Calculations with MACE-MPA-0, run in MACE, are made one candidate at a time to find which of 15 crystals of space group Cmmm reaches a maximum zone-centre phonon frequency without LO shift of 332 cm⁻¹, within 20 cm⁻¹. For each candidate, the volume per atom is already available from earlier calculations.

```
candidate   volume per atom (Å³)
BaCuO2                     16.03
TaRu3O8                    11.22
HfNb3Se8                   24.50
VGaO4                      10.32
HfTiGe2                    17.44
PtIrO4                     11.21
HfTiS4                     21.10
ScTaAl2O7                  11.02
Hf3TiC4                    12.07
CdSn2Pb3S6                 25.50
ZrHfNi8As4                 13.54
CoAg                       14.84
CoNi3                      10.95
MnFeNi6                    11.30
TaBiSe2O2                  20.14
```

Earlier results for crystals of space group Cmmm show that those with a larger volume per atom mostly have a lower maximum zone-centre phonon frequency without LO shift. This guides the choice of candidates.

First in line is TaBiSe2O2, with a calculated value of 547 cm⁻¹. To bring the value down, the search moves to a larger volume per atom. With 24.50 Å³, HfNb3Se8 is chosen, and it gives 220 cm⁻¹. The value falls short of the target, so the next choice is HfTiS4, whose volume per atom is smaller at 21.10 Å³. Its result is 380 cm⁻¹. No match was found. The expected volume per atom lies between 21.10 Å³ and 24.50 Å³, based on the results collected and on the rule that steered the search. None of the candidates not yet tried falls inside this interval. The one that came closest was HfTiS4, with 380 cm⁻¹.